The task is to pick out, among 11 crystals that contain silicon, one with a mean nearest-neighbour distance of 1.739 Å, within 0.010 Å. Each candidate is calculated in turn with MACE-MPA-0+D3(BJ) in MACE. What is known beforehand is the mean atomic mass of each crystal, listed in the table below.

| candidate | structure | mean atomic mass (u) |
|---|---|---|
| Mg3ZnSi4N8 | P1 | 22.7 |
| ZnAg2SiSO3 | Pc | 48.7 |
| CdSiO3 | R32 | 37.7 |
| TiSi3O8 | P2/m | 21.7 |
| SnSiO4 | P2 | 35.1 |
| Si3N4 | P6_3/m | 20.0 |
| HfTiSi2C4 | P3m1 | 41.3 |
| ZrSi2GeO8 | P2/m | 29.0 |
| ZrSi2GeSn2N8 | Pm | 40.7 |
| SnSiO4 | C222_1 | 35.1 |
| SiCO4 | P-3m1 | 17.3 |

For crystals that contain silicon, previous calculations show that those with a higher mean atomic mass usually also have a larger mean nearest-neighbour distance, and the search makes use of this trend.

The calculation begins with SiCO4 and returns 1.454 Å.

Being too low, the result points towards a higher mean atomic mass, so CdSiO3 is tried next. Its mean atomic mass is 37.7 u, and it yields 1.897 Å.

Drawing a straight line through the two latest results suggests a mean atomic mass of roughly 30.4 u. The nearest remaining candidate is ZrSi2GeO8, at 29.0 u, which yields 1.828 Å.

Joining the last two results with a straight line points to a mean atomic mass of about 17.8 u. Among those still untried, Si3N4 (20.0 u) is nearest, and its result is 1.733 Å.

That falls inside the tolerance, so this is the crystal the search set out to find.